**Setting the biaxial strain in the (110) plane to reach a wanted minimum direct gap for KZnF3 (cubic perovskite)**

In this exercise we ask at which biaxial strain in the (110) plane the minimum direct gap of KZnF3 (cubic perovskite) reaches 5.487 eV, within 0.020 eV. We answer it with PBEsol calculations in VASP 6.6.1. Only the settings -1.2, 0, +1.2 and +2.4 % are open to us, so we work with these.

As a starting point we take 0 %, which gives 5.446 eV. We are below the target and need a second point to find the direction. At +2.4 %, the result is 5.136 eV.

That moved us away from the target. We turn around and run -1.2 %, which gives 5.500 eV. That is close enough to the target of 5.487 eV, and we can stop.